At which strain along [0001] under uniaxial stress does Al2Cu4Pt (R3m) reach a mean nearest-neighbour distance of 2.596 Å, within 0.002 Å? Runs with PBE in SIESTA 5.4.2 answer this. Runs are possible only at -1.6, -0.8, 0, +0.8 and +1.6 %.

At +0.8 % the result is 2.585 Å. As stretching a crystal usually moves its atoms apart, a value that is too low calls for a step toward +1.6 %. That run gives 2.596 Å. That meets the target of 2.596 Å within tolerance. Search closed after two runs.